At which pressure does the Fermi velocity of W2SiC (R-3m) come to 5.086 ×10⁵ m/s, within 0.005 ×10⁵ m/s? Calculations with WC in SIESTA are used to answer this. The structures used had previously been relaxed with r2SCAN. Calculations are available only at the following settings: 0, 1.5, 3 and 4.5 GPa.

The first setting tried is 0 GPa, and the value there is 5.020 ×10⁵ m/s. The first run was made at a setting at one end of the range, and its value was too low, so only settings on one side remain. The next run therefore uses 1.5 GPa, which gives 5.056 ×10⁵ m/s. On a straight line through the two latest runs, the target falls at about 2.7 GPa. At 3 GPa, the nearest setting, the value is 5.088 ×10⁵ m/s. This is within the tolerance, and the search ends after three runs.